This section finds the biaxial strain in the (001) plane at which the strain normal to the plane of MnPS3 (C2/m) comes to 0.6 %, within 0.1 %, using calculations with rev-vdW-DF2 in VASP 6.6.1. Calculations are available only at -3, -1.5, +1.5 and +3 %.

Starting at +1.5 %, the result is -0.6 %. The value found up to this point is too low. A crystal that is stretched in a plane usually gets thinner across it, so the search moves to -1.5 %, where the result is 0.6 %. Since the value is now within the tolerance, no further runs are needed. The search took two runs in all.